The maximum gap near the Fermi level of 13 point defects in crystals that contain tin is calculated one candidate at a time, with r2SCAN+D3(BJ)-ATM in the unnamed code, until one reaches 1.43 eV within 0.04 eV.

Earlier calculations provide the distance to the site's neighbours listed below for each candidate.

| candidate | crystal structure | defect | mean distance to neighbours (Å) |
|---|---|---|---|
| Ca3SnO | Pm-3m | 25% Bi | 3.428 |
| Ge2SnO6 | C2 | Ta-doped, cell of 36 atoms | 1.848 |
| Ga4SnSb2Te | I-42m | Se-doped, cell of 32 atoms | 2.607 |
| HfSnS4 | P-3m1 | 25% Al | 2.453 |
| Si7SnC8 | F-43m | 3.12% As | 2.246 |
| Cu2ZnSnS4 | I-4 | B-doped, cell of 32 atoms | 1.979 |
| SnSeS | P-3m1 | Cl-doped, −0.8% biaxial strain in the (0001) plane, cell of 24 atoms | 2.756 |
| Cu2ZnSnSe4 | I-4 | Sc-doped, cell of 40 atoms | 2.566 |
| BeSnAsP | Cc | Al-doped, cell of 32 atoms | 2.390 |
| GeSnO4 | Cmmm | Bi-doped, cell of 24 atoms | 2.165 |
| SnSe2 | CdI2 type | Zr-doped, cell of 27 atoms | 2.718 |
| SnO2 | rutile | 12.5% Pd | 2.013 |
| CdCu2SnSe4 | I-42m | Al-doped, cell of 32 atoms | 2.403 |

Among point defects in crystals that contain tin, those with a larger distance to the site's neighbours have mostly had a smaller maximum gap near the Fermi level in earlier results, and the search uses this.

The first candidate is HfSnS4 with 25% Al, with a maximum gap near the Fermi level of 1.17 eV. The result lies below the target, so Al-doped BeSnAsP is tried next, as its distance to the site's neighbours is smaller (2.390 Å). It gives 0.97 eV. Against the rule of thumb, Al-doped BeSnAsP moved the result away from the target. The distance to the site's neighbours does not decide alone. Being too low, this pointed to a crystal with a smaller distance to the site's neighbours. The choice was Bi-doped GeSnO4, with 2.165 Å, and it gave 0.82 eV. Contrary to the rule of thumb, the result for Bi-doped GeSnO4 moved away from the target, which shows that distance to the site's neighbours is not all that counts. A smaller distance to the site's neighbours is sought in the next candidate because the last result lies below the target. This leads to Ta-doped Ge2SnO6, with 1.848 Å, which gives 3.37 eV. Drawing a straight line through the two most recent results points to a distance to the site's neighbours of roughly 2.089 Å. Among the candidates left, SnO2 with 12.5% Pd lies closest, at 2.013 Å, and its calculation returned 1.44 eV. This is within the tolerance, and the search stops at this crystal after five runs.